**Screening of crystals that contain selenium for a chosen density**

To find which of 13 crystals that contain selenium has a density of 9.43 g/cm³ within 0.20 g/cm³, I calculated the candidates one by one using tblite 0.8.0 at the GFN1-xTB level. The following table gives the known mean atomic mass for every candidate.

```
candidate   structure  mean atomic mass (u)
WMoSe4           C2/m                 99.28
Pt2SeS           P4_2                125.30
BeSe         wurtzite                 43.99
W3MoSe12           P4                 99.70
WSeS           P6_3mc                 98.29
Nb4Se3           R-3m                 86.93
NbMo3Se8         Imm2                 84.38
W3MoSe8      P6_3/mmc                106.60
Bi2Se3           Pnma                130.97
Nb2Mo2SeS7       P3m1                 56.76
W2Se3S         Pmn2_1                106.11
W3MoSe4S4          Cm                 90.97
W4SeS7           P3m1                 86.56
```

Earlier results for crystals that contain selenium show that those with a higher mean atomic mass mostly have a higher density, and I used this to guide the choice.

I began with BeSe, which gave 4.29 g/cm³.

With the result too low, a higher mean atomic mass was called for, and W3MoSe8 (106.60 u) came next, giving 9.29 g/cm³.

With this result inside the tolerance, this crystal is the one sought, found after two runs.